At what biaxial strain in the (001) plane does the mean nearest-neighbour distance of Cr2Tl (I4/mmm) come to 2.5920 Å, within a tolerance of 0.0020 Å? This is settled by calculations at the PBE level in GPAW 26.7.0. Calculations are, however, available only at -3, -1.5, 0, +1.5 and +3 %, so the answer must be drawn from these settings alone.

At 0 %, the calculation yields 2.5705 Å. It is known that stretching a crystal usually moves its atoms apart. As the result obtained so far is too low, the search moves accordingly to +1.5 %, where the value is 2.5855 Å. Since the previous step fell short, the setting is advanced to +3 %, where the result is 2.5909 Å. This falls within the tolerance, and the search concludes after three runs.